The task for Sn3As4 (P-43m) is to find the pressure that brings its mean nearest-neighbour distance to 2.655 Å, within 0.001 Å, using MACE-MPA-0+D3(BJ) calculations in MACE 0.3.16. Available settings for the runs: 0, 1, 2 and 3 GPa, and no others.

The search starts at 0 GPa, which gives 2.665 Å.
With the value too high and the fact that pressure usually brings the atoms closer together, 2 GPa is the next setting to run. It yields 2.645 Å.
The target should fall at about 1.0 GPa, going by a straight line through the last two runs. 1 GPa is the nearest available choice and gives 2.655 Å.
This meets the tolerance. Search finished.